We searched 11 films that contain tin for an ionisation energy of 7.548 eV (within 0.100 eV). The ionisation energy of each candidate was computed in turn with PBE in GPAW.

The band gap of each candidate is known from earlier calculations and is listed below.

```json
[
  {"candidate": "Cs2SnI4Br2(110)", "crystal structure": "Imm2", "film": "13.7 Å", "band gap (eV)": 0.731},
  {"candidate": "Ge2Sn2Te3Se(010)", "crystal structure": "Cm", "film": "6.5 Å", "band gap (eV)": 0.641},
  {"candidate": "GeSnO4(001)", "crystal structure": "P2_1/c", "film": "5.0 Å", "band gap (eV)": 0.934},
  {"candidate": "MgSn2O3(010)", "crystal structure": "P2_1/m", "film": "4.0 Å", "band gap (eV)": 2.431},
  {"candidate": "SiSn(100)", "crystal structure": "Pmma", "film": "10.5 Å, H-capped", "band gap (eV)": 0.840},
  {"candidate": "Si2SnO6(001)", "crystal structure": "C2/c", "film": "10.2 Å", "band gap (eV)": 1.418},
  {"candidate": "ZnAg2SnO4(010)", "crystal structure": "C2/m", "film": "6.4 Å", "band gap (eV)": 0.445},
  {"candidate": "GeSnTeS(010)", "crystal structure": "Cm", "film": "8.4 Å", "band gap (eV)": 0.843},
  {"candidate": "SnSiO4(110)", "crystal structure": "I4_1/amd", "film": "11.6 Å", "band gap (eV)": 1.770},
  {"candidate": "CdSnO3(001)", "crystal structure": "C2/m", "film": "7.2 Å", "band gap (eV)": 1.279},
  {"candidate": "Ge5Sn(11-20)", "crystal structure": "P3m1", "film": "8.4 Å, H-capped", "band gap (eV)": 0.704}
]
```

We are guided by earlier results for films that contain tin, in which a larger band gap mostly came with a higher ionisation energy.

1. The search starts with SnSiO4(110), which gives 7.899 eV.
2. This is too high, so we turn to a crystal with a smaller band gap: CdSnO3(001), whose band gap is 1.279 eV. It gives 7.575 eV.

This is close enough to 7.548 eV to satisfy the tolerance, and we take this crystal as the result.